## V5SiB2 (I4/mcm): finding the strain along [110] under uniaxial stress that gives a chosen transverse strain

At what strain along [110] under uniaxial stress does the transverse strain of V5SiB2 (I4/mcm) reach 0.20 %, within 0.04 %? Calculations with PBE in the unnamed code answer this question. Calculations can be run only at the settings -2, -1, +1 and +2 %.

Starting at -2 %, we obtain 0.46 %. The value so far is too high. It is known that a crystal that is stretched in one direction usually shrinks across it. The next setting is therefore +1 %, on the side this points to. It gives -0.21 %. By a linear estimate, the target lies at about -0.8 %. The closest setting we can use is -1 %, which gives 0.22 %. This lies within the tolerance. The search ends here.